Among 10 crystals of space group R3m, one is sought whose minimum direct gap equals 1.00 eV within 0.07 eV. Each candidate is calculated in turn with PBE in CP2K. The atomic positions and cell shapes were optimized in advance with another method, r2SCAN.

Each candidate's mean atomic mass is known beforehand and appears in the following table.

| candidate | mean atomic mass (u) |
|---|---|
| AgSbSeS | 85.17 |
| YSc2AlN4 | 32.73 |
| HfSiC2 | 57.65 |
| Lu2YAlN4 | 65.23 |
| YAlGa2N4 | 38.92 |
| K4ZnAsP | 46.81 |
| Al2O3 | 20.39 |
| GeSiC2 | 31.18 |
| ZrTiPb2O6 | 64.95 |
| GaIn4P5 | 68.39 |

Earlier results for crystals of space group R3m indicate that the mean atomic mass and the minimum direct gap mostly move in opposite directions. Candidates with a higher mean atomic mass are therefore expected to have a smaller minimum direct gap. For the first candidate, YAlGa2N4, the calculated minimum direct gap is 1.37 eV. This is too high, so the next candidate should have a higher mean atomic mass: K4ZnAsP, with 46.81 u. It gives 0.99 eV. This crystal meets the target of 1.00 eV within the tolerance, and the search ends after two runs.